Matching a wanted band gap within a set of crystals that contain copper

Here we search 9 crystals that contain copper for a band gap of 1.506 eV, allowing 0.060 eV. The calculations use TPSSh in VASP 6.6.1 and treat one candidate at a time. Before these calculations, the structures were relaxed with a different method, r2SCAN. Below, the candidates are listed with their mean atomic mass, which we know beforehand.

```
candidate,mean atomic mass (u)
Ta2CuO6 (P-42_1m),57.94
AlIn2Cu3O6 (C2/m),45.27
ZnCu2GeSe4 (I-42m),72.62
CuSeCN (P6_3mc),42.13
CuCNO (P6_3mc),26.39
CaCu2GeSe4 (I-42m),69.46
CuCSN (P6_3mc),30.41
CuTeCN (P6_3mc),54.29
GaIn2Cu3O6 (C2/m),48.83
```

For crystals that contain copper, earlier results suggest a simple trend: the mean atomic mass and the band gap tend to move in opposite directions, so a higher mean atomic mass mostly means a smaller band gap. We let this trend guide the search. Our starting candidate is CuSeCN. Its band gap turns out to be 2.882 eV. Since the value is too high, the next candidate should have a higher mean atomic mass. We take CaCu2GeSe4, with 69.46 u, which gives 1.473 eV. Since this falls within the tolerance, this crystal is the answer, found after two runs.